### Search among crystals that contain antimony for a target effective hole mass

Among 9 crystals that contain antimony, I searched for one with an effective hole mass within 0.08 mₑ of 0.95 mₑ, calculating the candidates one at a time with PW91 in SIESTA 5.4.2. The crystal structures come from an earlier relaxation with PBE. For each candidate, the band gap is already known from earlier calculations. I collect these values in the following table.

| candidate | band gap (eV) |
|---|---|
| Pb4BiSb3O14 (R-3m) | 1.20 |
| Al6Sb3AsP2 (Cm) | 0.44 |
| Si4BiSb3O14 (R-3m) | 2.01 |
| K3SbTe4 (R3c) | 0.36 |
| Li2TaSbO6 (R-3) | 2.74 |
| Tl3SbTe3 (R3m) | 0.57 |
| Al3Ga2Sb3As2 (Cm) | 0.39 |
| Zr4BiSb3O14 (R-3m) | 2.08 |
| Al6Sb3As2P (Cm) | 0.46 |

Among crystals that contain antimony, earlier results show that those with a larger band gap mostly have a larger effective hole mass. I used this to guide the choice.

My first calculation was for Si4BiSb3O14. The result is 2.17 mₑ.

That is too high, so I turned next to a crystal with a smaller band gap: Pb4BiSb3O14, whose band gap is 1.20 eV. It gives 4.00 mₑ.

The result for Pb4BiSb3O14 moved away from the target, against the rule of thumb, so the band gap is not all that counts. I continue the search. Since the result is too high, the next candidate has a smaller band gap. I chose K3SbTe4 (0.36 eV), which gives 0.93 mₑ.

So this is the crystal that the search was meant to find, reached after three runs.